**Density of RbMnCuN2 (P-4m2) against pressure, aiming for a target value**

For RbMnCuN2 (P-4m2), at which pressure does the density come to 4.75 g/cm³ within 0.02 g/cm³? This is settled by PET-OMat-S calculations in UPET. Runs can only be done at 0, 1.5, 3, 4.5 and 6 GPa. Nothing in between is available.

The first run, at 0 GPa, gives 4.63 g/cm³. Because pressure raises the density, and the current value is too low, 3 GPa is the setting to try next. It gives 4.86 g/cm³. On a straight line through the last two results, the target would lie at about 1.6 GPa. The nearest setting to hand is 1.5 GPa. It gives 4.75 g/cm³. That is near enough to 4.75 g/cm³. Search finished after three runs.